The search covers 13 crystals that contain yttrium, with a target density of 6.176 g/cm³ and a tolerance of 0.200 g/cm³. Calculations are made with WC in GPAW 26.7.0, one candidate at a time.

The following table gives the mean atomic mass of each candidate, known in advance.

| candidate | structure | mean atomic mass (u) |
|---|---|---|
| Cs2NaYCl6 | Fm-3m | 59.0 |
| Cs2NaYF6 | Fm-3m | 49.2 |
| YSc2N3 | Immm | 36.8 |
| YGaN2 | R-3m | 46.7 |
| Y2AlInN4 | Pmm2 | 47.0 |
| YIn2N3 | P-3m1 | 60.1 |
| YGaO3 | cubic perovskite | 41.3 |
| Y2Hf2O7 | Fd-3m | 58.8 |
| YPb3 | Cu3Au type | 177.6 |
| YIr2 | cubic Laves | 157.8 |
| YHg | rock salt | 144.7 |
| Y2GaInN4 | P-42m | 52.3 |
| YHg | R-3m | 144.7 |

Among crystals that contain yttrium, a higher mean atomic mass has mostly been found together with a higher density in earlier calculations, and the search is guided accordingly.

First, YGaN2 is calculated. Its density is 6.552 g/cm³. This is too high, so a crystal with a lower mean atomic mass is taken next: YGaO3, with 41.3 u. It gives 6.114 g/cm³. This matches 6.176 g/cm³ within the tolerance, so the search is concluded with this crystal.